We seek the thickness of a film with (001) faces at which MgZnO2 (I4_1/amd) has an electron affinity of 3.178 eV (tolerance 0.010 eV). The electron affinity is calculated with PBEsol, using GPAW. The available settings are 4.3, 6.4, 8.5 and 10.6 Å. Runs cannot be performed anywhere else.

At 6.4 Å the result is 3.229 eV. The value is above the target. With a single run the direction is unknown, so we try 4.3 Å, which gives 3.360 eV. That was the wrong way. Going to the other side, at 10.6 Å, gives 3.136 eV. The results at 6.4 Å and 10.6 Å bracket the target. At 8.5 Å, between them, we obtain 3.180 eV. The result agrees with the target of 3.178 eV within the tolerance, so no further runs are needed.